To find which of 10 crystals that contain potassium reached a mean nearest-neighbour distance of 3.32 Å, within 0.05 Å, candidates were calculated singly with PBEsol in VASP 6.6.1. The mean atomic mass was already known for every candidate, as the table below lists.

```
candidate   structure  mean atomic mass (u)
K2AgWF6         Fm-3m                    48
KCr2TlF6        Fm-3m                    46
K2AgPdF6        Fm-3m                    41
KZr2AlO6         Amm2                    34
K3NaMg4Sb4       I4mm                    60
K2GeSnCl6          Pm                    48
KYTi2O6         I-42m                    32
KNaF2          P4/mmm                    25
KB3C5            Amm2                    15
KPbSb          P4/nmm                   123
```

For crystals that contain potassium, earlier results suggested that a higher mean atomic mass usually meant a larger mean nearest-neighbour distance, so the search followed that lead.

The first candidate was KCr2TlF6, with a mean nearest-neighbour distance of 2.24 Å.

Too low, and the search moved to a higher mean atomic mass, choosing K3NaMg4Sb4 (60 u), which gave 3.11 Å.

Since the value was below the target, KPbSb was tried next, with a higher mean atomic mass of 123 u. The result was 3.30 Å.

This crystal met the target, and the search ended there.